## Finding the pressure at which GaInP2 (R3m) has the wanted volume per atom

At which pressure does GaInP2 (R3m) reach a volume per atom of 23.54 Å³, within 0.02 Å³? We settle this with MACE-MPA-0 calculations done in MACE. The calculations can be done at 0, 0.5, 1 and 1.5 GPa and at no other settings.

The first run, at 0 GPa, gives 23.88 Å³. Our current value was too high. Physics helps here: pressure lowers the volume per atom. That fixes the side of the next setting, 1 GPa, and the run there gave 23.55 Å³. That result falls inside the tolerance, and the search ends after two runs.